### Adjusting the pressure to set the transverse speed of sound of TlBiS2 (R-3m)

Calculations at the PET-OMAD-S level in UPET were used to locate the pressure at which TlBiS2 (R-3m) attains a transverse speed of sound of 1.801 km/s, to within 0.005 km/s. Runs can be carried out only at 0, 2, 4 and 6 GPa, with no intermediate settings.

At 0 GPa, the initial run returns 1.691 km/s.

With the first run placed at one end of the range of settings and its result too low, all remaining candidates lie on a single side. Among them, 2 GPa comes next, and it gives 1.730 km/s.

From a straight line through the last two points, the target should lie at roughly 5.6 GPa. The run at 6 GPa, the nearest setting available, yields 1.800 km/s.

The result lies close enough to 1.801 km/s to fall within the tolerance, and no further runs are needed.